**A search among films that contain bromine for a target band gap**

The question considered here is which of 17 films that contain bromine reaches a band gap of 1.37 eV to within 0.20 eV. Calculations in GPAW 26.7.0 with PBE address it, candidate by candidate. The mean nearest-neighbour distance of each candidate is known from earlier calculations and is listed in the following table.

```
candidate        crystal structure                               film  mean nearest-neighbour distance (Å)
TlBr(001)                rock salt                             10.2 Å                                3.300
BaBrCl(100)                 P4/nmm                             12.3 Å                                3.113
RbKIBr(110)                 P4/mmm                             10.6 Å                                3.499
Rb2SnBr6(111)                Fm-3m                             19.1 Å                                2.902
Li2BrCl(110)                P4/mmm                             16.0 Å                                2.575
CdBiS2Br(100)                 C2/m                             13.3 Å                                2.610
CsPbBr3(010)                  Pnma                              7.0 Å                                3.030
Ti2PBr(11-20)                P-6m2                              5.1 Å                                2.467
NaBr(110)                rock salt                              8.5 Å                                2.886
CsTlBrCl(110)                 P4mm                              3.4 Å                                3.127
TiBrCl(100)                 P4/nmm                              4.6 Å                                2.573
RbAuBr3(010)                  C2/m                             14.9 Å                                2.688
Na3BrCl2(11-20)              P-6m2                              8.0 Å                                2.728
CsLiBr2(100)                P4/nmm                             15.7 Å                                2.823
SrBr2(100)                    Pnma                              5.8 Å                                3.078
Sn3Br(111)                       –  12 Å, H-capped, Br at the surface                                2.691
Ge3Br(0001)                      –  10 Å, H-capped, Br at the surface                                2.412
```

The choice of candidates draws on earlier results for films that contain bromine, which indicate that a larger mean nearest-neighbour distance mostly goes together with a larger band gap. The calculation for BaBrCl(100), taken first, gives 4.76 eV. To lower the result, a candidate with a smaller mean nearest-neighbour distance is selected, namely TiBrCl(100) (2.573 Å). It yields 0.30 eV. Linear estimation from the two latest results indicates a mean nearest-neighbour distance of about 2.703 Å. Of those remaining, Sn3Br(111) (2.691 Å) is the nearest, and it gives 0.00 eV. The result for Sn3Br(111) moved away from the target, contrary to the rule of thumb, which shows that the mean nearest-neighbour distance is not the only factor. To raise the result, a candidate with a larger mean nearest-neighbour distance is selected, namely Rb2SnBr6(111) (2.902 Å). It yields 1.45 eV. The deviation from the target lies within the tolerance. This crystal is accordingly the one sought, found after four runs.